For GaAs (zinc blende), the question is which shear strain between [110] and [001] yields a minimum direct gap of 0.404 eV within 0.004 eV. Calculations with WC, carried out in GPAW 26.7.0, provide the answer. All calculations start from crystal structures that were first relaxed with r2SCAN. Calculations are available only at the following settings: 0, +0.75, +1.5 and +2.25 %.

Starting at +1.5 %, the result is 0.345 eV.

Being below the target, this result calls for a second run to fix the direction. At 0 %, the value is 0.403 eV.

The value falls within the tolerance, and the search stops here, having used two runs.